Searching films with (11-20) faces for a target surface energy

Question: which of 11 films with (11-20) faces reaches a surface energy of 1.4 J/m², within 0.1 J/m²? I answer it one calculation at a time, with LDA in the unnamed plane-wave code. I start from the mean nearest-neighbour distances calculated earlier for each candidate.

| candidate | crystal structure | film | mean nearest-neighbour distance (Å) |
|---|---|---|---|
| CdNiO2(11-20) | P3m1 | 9.8 Å | 1.917 |
| NaFeO2(11-20) | R-3m | 8.6 Å | 1.948 |
| MoSiC2(11-20) | P6_3mc | 4.6 Å | 1.848 |
| TiAlO3(11-20) | R3c | 4.9 Å | 1.828 |
| Na2BrCl(11-20) | R-3m | 8.0 Å | 2.693 |
| Li3Sb(11-20) | P6_3/mmc | 11.4 Å | 2.615 |
| Be2Cd2HgTe5(11-20) | R3m | 8.6 Å | 2.556 |
| LaYO3(11-20) | P-3m1 | 5.6 Å | 2.211 |
| Y2ScInN4(11-20) | R-3m | 5.0 Å | 2.155 |
| In4As3N(11-20) | R3m | 8.1 Å | 2.406 |
| NaYAsBr(11-20) | R3m | 4.1 Å | 2.719 |

My choice follows earlier results for films with (11-20) faces, in which the surface energy is mostly lower where the mean nearest-neighbour distance is larger.

The first calculation, for TiAlO3(11-20), gives 1.7 J/m². That is above the target. Next is NaFeO2(11-20), with a larger mean nearest-neighbour distance of 1.948 Å. Result: 1.4 J/m². That is the crystal sought. I needed two runs to find it.